We have 14 crystals of space group P4/mmm and want one whose maximum zone-centre phonon frequency without LO shift is 181.34 cm⁻¹, plus or minus 20.00 cm⁻¹. One candidate at a time, we calculate it with MACE-MPA-0 in MACE 0.3.16. The mean atomic mass of every candidate is known in advance, so here it is.

| candidate | mean atomic mass (u) |
|---|---|
| NbPb2BiO6 | 81.23 |
| Sr2ZrRuO6 | 46.35 |
| Mg2TaPt3 | 135.80 |
| Zr4Cu3Ir | 93.47 |
| Fe9Ni2Pt | 67.92 |
| BaNb2O6 | 46.57 |
| CaZrSO2 | 39.07 |
| NbWSi4 | 64.85 |
| LuTiSO2 | 57.38 |
| La2NiSiS6 | 55.70 |
| BaLi4Se2I2 | 64.09 |
| TaNiSi2 | 73.95 |
| NaYBiI | 111.94 |
| Sr2TiRuO6 | 42.02 |

Earlier results for crystals of space group P4/mmm show that those with a higher mean atomic mass mostly have a lower maximum zone-centre phonon frequency without LO shift. That gives us a way to choose the next candidate. For the first run we take NbWSi4 and get 390.30 cm⁻¹. The value is above the target, so we move to Zr4Cu3Ir, with its higher mean atomic mass of 93.47 u. It gives 172.26 cm⁻¹. So this crystal is the match, and the search ends after two runs.